## Finding the pressure that gives HfTiN2 (P4/mmm) a chosen mean nearest-neighbour distance

Calculations with PET-OMat-S in UPET 0.3.1 are used to find out at which pressure the mean nearest-neighbour distance of HfTiN2 (P4/mmm) equals 2.1951 Å, within 0.0008 Å. Only the following settings are available for runs: 0, 2, 4 and 6 GPa.

A first calculation at 0 GPa yields 2.2061 Å. Our current result is too high. We know that pressure usually brings the atoms closer together, and this tells us to move to 4 GPa. There the value is 2.1949 Å. The result at 4 GPa, 2.1949 Å, is close enough to 2.1951 Å, and we stop after two runs. Interpolated between the runs, the value would equal 2.1951 Å at roughly 3.93 GPa.